# Locating the strain along [010] under uniaxial stress that sets the mean nearest-neighbour distance of Ga4In4Se7S (Pm)

We sought the strain along [010] under uniaxial stress at which the mean nearest-neighbour distance of Ga4In4Se7S (Pm) reaches 2.5310 Å, within 0.0003 Å, using r2SCAN+D3(BJ) calculations in VASP. Calculations are available only at -2.4, -1.2, 0, +1.2 and +2.4 %.

A first calculation at +1.2 % yielded 2.5318 Å. So far the result is too high. It is known that stretching a crystal usually moves its atoms apart. The search therefore moves to -1.2 %. There the value is 2.5266 Å. The target lies between the results at -1.2 % and +1.2 %, so the next run was at 0 %, between them. It gave 2.5311 Å. This lies within the tolerance of the target value. No further runs are needed. An interpolation between the runs places the exact value of 2.5310 Å at about -0.03 %.